Screening crystals that contain barium for a target volume per atom

Which of 8 crystals that contain barium has a volume per atom of 18.54 Å³, within 0.50 Å³? The volume per atom is calculated with PBEsol in GPAW, one candidate at a time. Below, each candidate is listed with its mean atomic mass, which is known beforehand.

```
candidate   structure  mean atomic mass (u)
Ba2NbSnO6        I4/m                  58.2
BaMg2Sb2        P-3m1                  85.9
BaS         NiAs type                  84.7
Ba2AuPtAs2      P-6m2                 136.1
BaNi2AsP         I4mm                  72.1
BaNaBi          P-62m                 123.1
BaSn2P2        I4/mmm                  87.3
BaSrCd4P4        C2/m                  79.8
```

For crystals that contain barium, earlier results show that mean atomic mass and volume per atom mostly rise together: a higher mean atomic mass usually means a larger volume per atom. The choice follows from this.

Our first choice is Ba2NbSnO6, and its volume per atom is 14.65 Å³. This is too low, so the next candidate should have a higher mean atomic mass: BaNi2AsP, with 72.1 u. It gives 18.62 Å³. This crystal meets the target of 18.54 Å³ within the tolerance, so it is the one we wanted.